For Mg6AsP3 (R-3m), the share of P replaced by Sb is sought at which the formation energy equals -0.4263 eV/atom within 0.0100 eV/atom. All runs use PBEsol in VASP 6.6.1. Of all possible settings, only 0, 33.3, 66.7 and 100 % are covered by calculations.

Starting at 0 % yields -0.4634 eV/atom.

Too low a value at the very first setting, which lies at one end of the range, leaves settings on one side only. Of these, 66.7 % is tried next and gives -0.3418 eV/atom.

The last two runs, joined by a straight line, point to roughly 20 %. 33.3 % is the closest setting available and yields -0.4012 eV/atom.

No setting meets the target. Neighbouring settings 0 % and 33.3 % give results on either side of -0.4263 eV/atom, both outside the tolerance. Of the two, 33.3 % comes closest with -0.4012 eV/atom, and a linear interpolation places the target at about 20 %.